**Finding the biaxial strain in the (010) plane that gives Na6LiAgS4 (C2/m) a desired in-plane stress**

To find out which biaxial strain in the (010) plane gives Na6LiAgS4 (C2/m) an in-plane stress of 1.1 GPa, within 0.1 GPa, we carry out a series of PET-OMat-S calculations in UPET 0.3.1. Calculations are available only at the following settings: -2, -1, +1 and +2 %.

Starting at −2 %, the result is −1.1 GPa. The value so far is too low. Since more stretching needs more tensile stress, the next setting to try is +1 %, which gives 0.5 GPa. Following a straight line through the previous two results leads to about +2.1 %, so the next run is at +2 %. It gives 1.1 GPa. That is close enough to the target of 1.1 GPa, and the search stops.